**Finding a wanted defect formation energy among cadmium vacancies**

My question here is which of 10 cadmium vacancies reaches a defect formation energy of 2.571 eV, with a tolerance of 0.100 eV. I answered it by calculating candidates one after another with r2SCAN in the unnamed code. Earlier calculations provide the outward shift of the neighbours of every candidate, and I collect them here.

```
candidate,crystal structure,defect,mean outward shift of neighbours (Å)
Zn2Cd2SeS3,P3m1,"Cd vacancy (site 1 of 2), cell of 31 atoms",-0.097
ZnCd5Te5S,P3m1,"Cd vacancy (site 3 of 5), cell of 35 atoms",-0.230
ZnCdO2,Cm,"Cd vacancy, +3% biaxial strain in the (10-10) plane, cell of 35 atoms",0.153
Cd6TeSe2S3,Cm,"Cd vacancy (site 6 of 6), cell of 35 atoms",-0.066
ZnCd3S4,P-43m,"Cd vacancy, cell of 31 atoms",-0.102
Cd2Hg2Te3Se,R3m,"Cd vacancy (next to 4 Te), cell of 31 atoms",-0.240
CdPbAs2,I-42d,"Cd vacancy, cell of 31 atoms",-0.360
ZnCdTe2,R3m,"Cd vacancy, cell of 27 atoms",-0.276
MgZn3Cd2O6,Cm,"Cd vacancy (site 1 of 2), cell of 35 atoms",0.048
Cd4SeS3,Pmm2,"Cd vacancy (next to 4 S), cell of 31 atoms",-0.059
```

To choose among the candidates, I rely on a trend seen in earlier results for cadmium vacancies: where the outward shift of the neighbours is larger, the defect formation energy is mostly higher as well.

1. The search starts with the Cd vacancy in ZnCdO2. Its defect formation energy is 5.110 eV.
2. Too high. The next choice is therefore the Cd vacancy in ZnCd5Te5S, with a smaller outward shift of the neighbours of -0.230 Å. Its result is 2.939 eV.
3. The straight line through the previous two points meets the target at an outward shift of the neighbours near -0.295 Å. I chose the Cd vacancy in ZnCdTe2, at -0.276 Å, as the nearest remaining candidate and found 2.632 eV.

This crystal is the one sought, and three runs were enough to find it.